I sought, among 12 crystals of space group F-43m, a crystal with an elastic constant C44 of 217.46 GPa within 3.00 GPa. The elastic constant C44 was computed with PET-OMAD-S in UPET 0.3.1, one candidate at a time.

The following table summarises the mean nearest-neighbour distance of each candidate, taken from calculations carried out earlier.

| candidate | mean nearest-neighbour distance (Å) |
|---|---|
| NbVMo2 | 2.7034 |
| LiMgAgSn | 2.8743 |
| TiTaCuRu | 2.6731 |
| Li2AuSn | 2.7852 |
| LiGaInPt | 2.7358 |
| TiAlAgIr | 2.6860 |
| HfTlIrRu | 2.7925 |
| Li2AgSn | 2.8057 |
| Li2CdIr | 2.6933 |
| Si7GeC8 | 1.8911 |
| MgZnAgSn | 2.9172 |
| Li2CuSn | 2.6882 |

In earlier results for crystals of space group F-43m, the mean nearest-neighbour distance and the elastic constant C44 have mostly moved in opposite directions, a larger mean nearest-neighbour distance going with a lower elastic constant C44. I follow this trend in picking the next candidate.

For Li2AgSn, the first candidate, I obtain 45.91 GPa.

The result is below the target. Moving to a smaller mean nearest-neighbour distance, I took Si7GeC8, at 1.8911 Å, which gives 218.30 GPa.

The search is over: this is the crystal that meets the target of 217.46 GPa.